Calculations with PBE in CP2K determine the biaxial strain in its plane at which the band gap of NbAlAs2Br2 (single layer) comes to 0.534 eV, within 0.004 eV. Geometries were taken from a prior relaxation with PBEsol. The available settings are limited to -1.6, -0.8, 0, +0.8 and +1.6 %.

At 0 %, the first result is 0.524 eV. Too low, but the direction is not yet known, so the next run is at -1.6 %. It gives 0.352 eV. That step led away from the target, so the search turns to +1.6 % and obtains 0.571 eV. A linear estimate from the last two results puts the target near +1.06 %. The closest setting is +0.8 %, which gives 0.546 eV. Settings 0 % and +0.8 % are neighbours, and the target of 0.534 eV lies between their results. Neither result falls within the tolerance. The closest is 0 %, with 0.524 eV. A linear interpolation between the two reaches the target at about +0.36 %.

The runs described above are collected below in chronological order.

| strain (%) | band gap (eV) |
|---|---|
| 0 | 0.524 |
| -1.6 | 0.352 |
| 1.6 | 0.571 |
| 0.8 | 0.546 |